## Matching a wanted density of states near the Fermi level within a set of films that contain calcium

In this section, 13 films that contain calcium were searched for one with a density of states near the Fermi level of 0.68 states/eV per atom to within 0.02 states/eV per atom. The runs were made one after another with PBEsol in the unnamed code. The table below lists the mean nearest-neighbour distance of the candidates, taken from earlier calculations.

```
candidate        crystal structure                     film  mean nearest-neighbour distance (Å)
CaZrCo4Si4(010)               C2/m                    5.7 Å                                2.340
CaSb2(100)                    Cmcm                    9.1 Å                                2.993
CaLa2Lu3(11-20)                  –  11 Å, Ca at the surface                                3.345
CaVO3(100)                       –    8 Å, O at the surface                                1.924
SrCaLi4(10-10)                   –  11 Å, Sr at the surface                                3.160
CaCo2P2(100)                I4/mmm                    7.6 Å                                2.262
CaMg2(10-10)              P6_3/mmc                    5.4 Å                                3.170
CaGaPt(010)                   Pnma                    8.8 Å                                2.647
CaRuO3(100)                   Pnma                    8.3 Å                                1.999
CaRu4Sn6(001)                I-42m                    9.8 Å                                2.657
CaGa2(10-10)              P6_3/mmc                    3.8 Å                                2.649
CaFe2P2(100)                I4/mmm                    7.6 Å                                2.309
CaCo2Si2(100)               I4/mmm                    7.7 Å                                2.365
```

The selection was guided by earlier results for films that contain calcium, in which the density of states near the Fermi level was mostly higher where the mean nearest-neighbour distance was larger. The first crystal calculated was CaZrCo4Si4(010). Its density of states near the Fermi level came out at 0.78 states/eV per atom. This was too high, so a crystal with a smaller mean nearest-neighbour distance was taken next: CaFe2P2(100), whose mean nearest-neighbour distance was 2.309 Å. It gave 0.72 states/eV per atom. The result exceeded the target, and a candidate with a smaller mean nearest-neighbour distance was chosen, CaCo2P2(100) at 2.262 Å. This gave 0.52 states/eV per atom. At this stage the search was ended, having found no crystal that met the requirement. The guiding rule, applied to the results so far, called for a mean nearest-neighbour distance between 2.262 Å and 2.309 Å. The untried candidates were examined and none lay within those bounds. CaFe2P2(100) had given the nearest result, with 0.72 states/eV per atom.